We want to know the pressure for which the volume per atom of CaTi2PbO6 (P4/mmm) comes to 11.594 Å³ within 0.010 Å³. Calculations with PBEsol, carried out in the unnamed plane-wave code, will tell us. For this task, the runs have been set up at 0, 1.5, 3 and 4.5 GPa and at no other settings.

The first calculation, at 4.5 GPa, yields 11.422 Å³. Our current result is too low, and we know that pressure lowers the volume per atom. This tells us which side of the range to search, and the next run, with 1.5 GPa, gives 11.593 Å³. Since the value now falls within the tolerance, no further runs are needed, and the search finishes after two runs.